For AlB2N3 (Fmm2), we looked for the pressure at which the minimum direct gap was 2.39 eV, give or take 0.01 eV. We ran PBE in SIESTA at one setting after another. All structures had been relaxed with rev-vdW-DF2 before we ran the calculations described here. We restricted ourselves to 0, 0.5, 1 and 1.5 GPa, because no calculations could be carried out at any other setting.

At 1 GPa, the first calculation gave 2.29 eV.

We were below the target and did not yet know the direction, so we tested 1.5 GPa. The result was 2.25 eV.

A linear estimate from the last two runs put the target near -0.25 GPa. We used 0 GPa, the closest setting we could take, and obtained 2.39 eV.

That was close enough, and the search ended here.